Determination of the share of Se replaced by Te at which HfSeS (single layer) attains a given ionisation energy

The question to be answered is at which share of Se replaced by Te the ionisation energy of HfSeS (single layer) reaches 5.907 eV, within 0.050 eV. It is answered by calculations with HSE06 in VASP. All structures used here had been relaxed beforehand, with r2SCAN. It is assumed that runs are possible at 0, 25, 50 and 75 % and at no other settings.

The first run, at 0 %, gives 6.360 eV. A result that is too high was obtained at the extreme setting used first. Hence only the settings on the remaining side need be considered. With 50 %, the value 5.673 eV is found.

Drawing a straight line through the two most recent results places the target at about 33 %. The calculation is carried out at 25 %, the setting closest to this, giving 5.938 eV. Since this lies within the tolerance, no further run is needed.